The aim is the biaxial strain in the (010) plane at which the density of Si3SnO8 (Immm) comes to 4.917 g/cm³, within 0.020 g/cm³. The runs use rigid-ion Morse in LAMMPS 22 Jul 2025. Only the settings -3, -1.5, 0, +1.5 and +3 % can be computed.

At 0 %, the first run yields 4.951 g/cm³.

So far the result is too high. Because stretching a crystal usually lowers its density, the search moves to +3 %. The result there is 4.777 g/cm³.

With the target bracketed by 0 % and +3 %, the next setting is +1.5 %, which yields 4.865 g/cm³.

The search ends without a match. The neighbouring settings 0 % and +1.5 % give results on either side of 4.917 g/cm³, both outside the tolerance. 0 % comes closest, with 4.951 g/cm³. Linear interpolation puts the target at about +0.6 %.